This search looks for the pressure that gives WMoO6 (Pmm2) a volume per atom of 12.835 Å³, within 0.100 Å³. All runs use PET-MAD-S 1.6 in UPET 0.3.1. The choice is limited to 0, 5, 10 and 20 GPa. Runs at other settings are not possible.

The first run is at 0 GPa. It gives 14.077 Å³. The value so far is too high. It is known that pressure lowers the volume per atom. So the next setting is 5 GPa. It gives 13.516 Å³. A straight line through the last two runs reaches the target at about 11.1 GPa. The nearest available setting is 10 GPa. It gives 13.142 Å³. The value moved toward the target but did not reach it. 20 GPa, further on, gives 12.582 Å³. No setting reaches the target of 12.835 Å³. The neighbouring settings 10 GPa and 20 GPa give results on either side of it. Neither result is within the tolerance. The closer one is 20 GPa, with 12.582 Å³. A straight line between the two results reaches the target at about 15.5 GPa.